**Screening crystals that contain magnesium for band gap**

The target is a band gap of 2.733 eV, within 0.090 eV, among 8 crystals that contain magnesium. Each candidate is calculated in turn with PBE, using the unnamed code.

Each candidate's mean nearest-neighbour distance, taken from earlier calculations, is shown in the following table.

| candidate | structure | mean nearest-neighbour distance (Å) |
|---|---|---|
| MgIn2Sn | Cmmm | 3.2450 |
| MgTi2GeO6 | R3 | 1.9405 |
| Ca3Mg3N4 | P2/m | 2.1414 |
| Mg2ZnHgO4 | Amm2 | 2.0137 |
| MgGeO3 | C2/m | 1.8204 |
| Mg4Si3SnN8 | P3m1 | 1.8381 |
| Mg4Bi2O9 | P-3c1 | 2.0854 |
| Mg2SiSnO6 | R3 | 1.8972 |

Within crystals that contain magnesium, earlier results link a larger mean nearest-neighbour distance to a smaller band gap in most cases, which guides the choice of candidates.

1. The first candidate is MgTi2GeO6, with a band gap of 1.747 eV.
2. The value is below the target. A candidate with a smaller mean nearest-neighbour distance, MgGeO3 at 1.8204 Å, gives 2.715 eV.

With this result, the crystal sought has been found, and the search stops after two runs.